## SiC (R3m): finding the strain along [0001] under uniaxial stress that gives a chosen volume per atom

Which strain along [0001] under uniaxial stress brings the volume per atom of SiC (R3m) to 10.60 Å³, within 0.01 Å³? Calculations with SevenNet-0, carried out in SevenNet, settle this. Only the settings -0.75, 0, +0.75 and +1.5 % can be computed.

At 0 %, the calculation yields 10.49 Å³. The current value is too low. Since stretching a crystal usually gives it more volume, the setting should move accordingly. The next run uses +1.5 %. Its value is 10.60 Å³. This lies within the tolerance. The search ends here.